Goal: a band gap of 2.09 eV, within 0.10 eV. Candidates: 13 crystals that contain lead. Method: r2SCAN in the unnamed plane-wave code, one candidate per run.

Earlier calculations give the mean nearest-neighbour distance of each candidate:

```
candidate    structure  mean nearest-neighbour distance (Å)
Pb6Te3SeS2        Pmmm                               3.1384
PbS          CsCl type                               3.1494
PbTe         rock salt                               3.2675
SnPbTe2         P4/mmm                               3.2279
Th2Pb2IBr11         P1                               2.8854
Sc2ZrPbO6          R32                               2.0535
Pb4TeSO10           Cm                               1.8944
SrPbO3          I4/mcm                               2.2456
ThPb            P4/mmm                               3.4340
PbBr2             Pnma                               2.9704
Sn3PbTe4         Pm-3m                               3.2067
ThPb         CsCl type                               3.4058
ThPbI5Br            Cc                               3.0311
```

For crystals that contain lead, a larger mean nearest-neighbour distance mostly means a smaller band gap. We use this to choose the next candidate.

The search begins with SrPbO3, which gives 0.40 eV. Too low. We move to a smaller mean nearest-neighbour distance and pick Pb4TeSO10, whose mean nearest-neighbour distance is 1.8944 Å. This gives 2.11 eV. So this is the crystal we were looking for.